Which of 8 films that contain titanium has an ionisation energy of 8.8 eV, within 0.1 eV? I calculate the ionisation energy with LAK in VASP, one candidate at a time. The crystal structures come from an earlier relaxation with PBEsol.

The table below lists the band gap of each candidate, taken from earlier calculations.

| candidate | crystal structure | film | band gap (eV) |
|---|---|---|---|
| Ti2SeO3(101) | – | 10 Å, Se at the surface | 1.265 |
| MgTiBi2O6(11-20) | R-3 | 11.3 Å | 2.398 |
| TiSiO4(100) | Cmmm | 12.5 Å | 1.804 |
| TiGe2O6(001) | C2 | 17.3 Å | 4.334 |
| ZrTiO4(010) | P2/c | 15.4 Å | 3.721 |
| TiO2(10-11) | P6_222 | 7.8 Å | 3.984 |
| Ti5Se2O8(001) | – | 12 Å, Se at the surface | 0.770 |
| TiC(110) | zinc blende | 11.6 Å | 0.427 |

Earlier results for films that contain titanium show that those with a larger band gap mostly have a higher ionisation energy. I use this to choose the next candidate.

For TiSiO4(100), the first candidate, I get an ionisation energy of 8.0 eV. The result is below the target. I therefore choose MgTiBi2O6(11-20), with a larger band gap of 2.398 eV, and get 5.9 eV. This does not follow the rule of thumb: the result for MgTiBi2O6(11-20) is further from the target. So band gap is not everything, and the search goes on. Since the value is too low, I move to TiGe2O6(001), whose band gap is larger at 4.334 eV. The result is 8.8 eV. So this crystal is the one I wanted, and I stop here.